Calculations with PBE in VASP 6.6.1 are used to find at which biaxial strain in the (001) plane the mean nearest-neighbour distance of HfTi2IrSi4 (Pm) equals 2.494 Å, within 0.003 Å. Calculations are available only at -1.2, 0, +1.2 and +2.4 %.

The search begins at 0 %, which gives 2.513 Å. The value found up to this point is too high. Stretching a crystal usually moves its atoms apart, so the search moves to −1.2 %, where the result is 2.493 Å. That is close enough to the target of 2.494 Å, and the search stops here. An interpolation between runs places exactly 2.494 Å at about −1.14 %.